## Tuning the volume per atom of ZnS (zinc blende) by strain along [001] under uniaxial stress

Which strain along [001] under uniaxial stress gives ZnS (zinc blende) a volume per atom of 19.192 Å³, within 0.007 Å³? Runs with PBEsol in VASP are used to find it. Runs are available only at -3, -2, -1 and 0 %.

At 0 %, the first run gives 19.235 Å³.

The last result was too high. The next setting was chosen on the side indicated by a known effect. That effect is that stretching a crystal usually gives it more volume. With −1 %, the value is 19.188 Å³.

The search finished after two runs. The last result is within the tolerance.